Using PBEsol in VASP, we look for the pressure that gives HgSiBi2 (P3m1) a volume per atom of 30.754 Å³, within 0.200 Å³. We are restricted to the settings 0, 1.5, 3, 4.5 and 6 GPa, since these are the only ones for which calculations can be run.

At 0 GPa, the starting point, the result is 33.899 Å³. The value so far is too high. Since pressure lowers the volume per atom, the next setting lies on the side that corrects this, and it is 3 GPa. It gives 31.755 Å³. Drawing a straight line through the last two results, we expect the target at about 4.4 GPa. The closest setting we can use is 4.5 GPa. It gives 30.887 Å³. The target of 30.754 Å³ is thus met within the tolerance, and the search ends.